Target: an effective hole mass of 0.460 mₑ, tolerance 0.030 mₑ, among 13 crystals of space group P3m1. The calculations use PW91 in PySCF 2.15.1 and treat one candidate at a time. A prior relaxation with PBEsol supplies the structures used here.

Earlier calculations supply the minimum direct gaps listed here for all candidates.

```
candidate  minimum direct gap (eV)
SiSnC2                        2.30
Al2SbAs                       0.34
Si5SnC6                       2.56
CdZnS2                        1.41
YGaP2                         1.14
Zn2SeS                        1.45
TiSi2C3                       1.18
Al3SbAs2                      0.74
ZnCdTe2                       0.76
CdSiCS                        0.88
Si3PbC4                       1.70
Zn3CdS4                       1.61
ZnCdSe2                       0.73
```

Earlier results on crystals of space group P3m1 guide the selection. Where the minimum direct gap is larger, the effective hole mass is mostly larger as well.

The first calculation treats SiSnC2 and yields 0.535 mₑ. Since the value is too high, we choose Si3PbC4, whose minimum direct gap is smaller at 1.70 eV. Its result is 0.606 mₑ. Contrary to the guide, the result for Si3PbC4 drifts from the target. The minimum direct gap is only part of the picture. Since the value is too high, we choose Zn2SeS, whose minimum direct gap is smaller at 1.45 eV. Its result is 0.345 mₑ. From a straight line through the last two points, the target falls at a minimum direct gap of about 1.56 eV. We take Zn3CdS4 (1.61 eV), the nearest one left, and get 0.479 mₑ. The result matches the target of 0.460 mₑ within the tolerance. This is the crystal the search looks for.